The aim is to establish, by PBEsol calculations in GPAW 26.7.0, the strain along [111] under uniaxial stress at which the uniaxial stress of BeS (zinc blende) equals 2.5 GPa to within 0.6 GPa. For this study, calculations are possible at -3, -1.5, +1.5 and +3 % and at no other setting.

The first run, at -1.5 %, gives -2.9 GPa.
With the current result too low, the search moves to +1.5 %, because more stretching needs more tensile stress. The new value is 2.8 GPa.
This meets the target of 2.5 GPa within tolerance. The search is complete after two runs.
By interpolation between the runs, the value would be exactly 2.5 GPa at roughly +1.34 %.